## Elastic constant C13 of crystals that contain silver: screening for a target value

One candidate at a time, PET-OMat-S calculations in UPET are used to find which of 15 crystals that contain silver reaches an elastic constant C13 of 58.3 GPa, to within 2.0 GPa.

From earlier calculations, the formation energy is available for every candidate. These values are tabulated below.

| candidate | structure | formation energy (eV/atom) |
|---|---|---|
| VAgP2 | R-3m | -0.168 |
| HfAg3 | P6_3/mmc | 0.128 |
| Sc2AlAg5 | R-3m | -0.260 |
| Ag3Pd3Sn2 | R-3m | -0.261 |
| Zr2AgPt | P4/mmm | -0.485 |
| BaAlAg2 | R-3m | -0.262 |
| MgHfAg2Se4 | P-3m1 | -0.635 |
| SrAg2S2 | P-3m1 | -0.897 |
| CdCuAgSiSe4 | I-4 | -0.367 |
| Al2CuAg2 | R3m | -0.033 |
| InAgSeS | R-3m | -0.339 |
| GaCuAg | P3m1 | 0.026 |
| NiCu4AgSn2 | R3m | 0.039 |
| AlCu3Ag | R3m | 0.006 |
| LiAl2AgTe4 | I-4 | -0.550 |

Earlier results for crystals that contain silver show that those with a higher formation energy mostly have a higher elastic constant C13. This trend, which holds for crystals that contain silver, was used to guide the choice.

For AlCu3Ag, taken first, the elastic constant C13 is found to be 80.5 GPa.

Above target, hence a candidate with a lower formation energy: Sc2AlAg5 (formation energy -0.260 eV/atom) gives 56.7 GPa.

This result meets the target of 58.3 GPa, so the crystal sought has been found, after two runs.